## Determination of the strain along [0001] under uniaxial stress yielding a specified density for TiCo2 (P6_3/mmc)

Calculations with PBEsol in the unnamed plane-wave code were used to find the strain along [0001] under uniaxial stress at which TiCo2 (P6_3/mmc) attains a density of 7.776 g/cm³, within 0.007 g/cm³. Results can be obtained at -2, -1, 0, +1 and +2 %, and at no other settings.

The calculation at 0 %, the first of the series, gave 7.813 g/cm³. The result up to this point was too high. This, together with the fact that stretching a crystal usually lowers its density, led to +2 % being calculated next, and 7.734 g/cm³ was obtained.

According to a straight line through the two latest results, the target lies at about +0.9 %. At +1 %, the nearest possible setting, 7.774 g/cm³ was obtained. As this falls within the tolerance, no further settings were examined.